This report tracks a search among 11 crystals that contain aluminium for a minimum direct gap of 1.95 eV within 0.10 eV, using TM in VASP, one candidate per run. For each candidate, the mean nearest-neighbour distance from earlier calculations is listed below.

```
candidate          mean nearest-neighbour distance (Å)
Al2Se2S (Cm)                                    2.3235
Sc2AlInN4 (Cmmm)                                2.1714
Al2O3 (R3m)                                     1.8661
Al4SeC2S (I-4)                                  2.0716
Al2GaAs2P (Imm2)                                2.3879
Ba2TaAlO6 (Fm-3m)                               2.1430
ScAl5N6 (P3m1)                                  1.9073
AlP (P4_2/mnm)                                  2.3451
AlSiCN (P3m1)                                   1.8454
AlP (zinc blende)                               2.3605
AlSb (P4_2/mnm)                                 2.6488
```

Among crystals that contain aluminium, a larger mean nearest-neighbour distance has mostly gone with a smaller minimum direct gap in earlier results, and the choice follows this.

AlSiCN comes first and gives 4.29 eV. This is too high, so next is a crystal with a larger mean nearest-neighbour distance: AlP (P4_2/mnm), with 2.3451 Å. It gives 1.89 eV. The target of 1.95 eV is met, and the search ends with this crystal.